# Search over pressure for a target change in volume per atom of Si7Ge2Sn7 (P3m1)

The question is which pressure brings the change in volume per atom of Si7Ge2Sn7 (P3m1) to -4.7 % within 0.2 %. It is answered by runs with PET-MAD-S 1.6 in UPET. Runs are possible only at 1, 2, 3 and 4 GPa.

The first run, at 4 GPa, gives -5.9 %.
The first run used an end setting. Its result is too low. So the remaining candidates all lie on one side. The run at 3 GPa comes next. It yields -4.6 %.
This is within the tolerance. The search ends.